## Looking for the pressure that gives ZrMo3N4 (P-3m1) the wanted lattice parameter a

At which pressure does the lattice parameter a of ZrMo3N4 (P-3m1) come to 2.892 Å, give or take 0.002 Å? We answer this with PET-OMat-S runs in UPET. The available settings are limited to 0, 3, 6, 9 and 12 GPa, and the answer must be sought among these.

The first run, at 9 GPa, gives 2.869 Å.
The value so far is too low. Since pressure usually shortens the lattice parameters, the next run uses 6 GPa, which gives 2.880 Å.
Going by a linear estimate, about 2.7 GPa. The nearest setting is 3 GPa, giving 2.891 Å.
That is within the tolerance, so the search stops here after three runs.